For Ba2LaRuO6 (P-1), which biaxial strain in the (100) plane brings the maximum zone-centre phonon frequency without LO shift to 750.5 cm⁻¹, give or take 0.7 cm⁻¹? We find out by running HSE06 in the unnamed plane-wave code. In this set of calculations, runs are possible at -0.5, 0, +0.5 and +1 % and nowhere in between.

The first run, at 0 %, gives 759.5 cm⁻¹. The value is too high, and one run alone does not show the direction, so we add a run at −0.5 %. Result: 763.6 cm⁻¹. Going by a straight line through the two latest runs, the target sits at about +1.10 %. We run at +1 % and obtain 750.5 cm⁻¹. This is within the tolerance, and no further runs are needed.